Suppose we need B2AsN (P-4m2) with a band gap of 0.758 eV, within 0.005 eV. Which biaxial strain in the (001) plane achieves this? Calculations with HSE06 in VASP will tell. All geometries come from an earlier relaxation with r2SCAN. Calculations are available only at the following settings: -2, -1, 0, +1 and +2 %.

The first run, at 0 %, gives 0.783 eV. The value is too high, but one result does not show the direction. A second run at -2 % gives 0.737 eV. Drawing a straight line through the last two points gives an estimate of about -1.1 %. We run the nearest setting, -1 %, and get 0.760 eV. We have reached the target of 0.758 eV within the tolerance, so we stop.

The table below lists every run described above, in the order in which it was made.

\begin{tabular}{lr}
\hline
strain (\%) & band gap (eV) \\
\hline
0 & 0.783 \\
-2 & 0.737 \\
-1 & 0.760 \\
\hline
\end{tabular}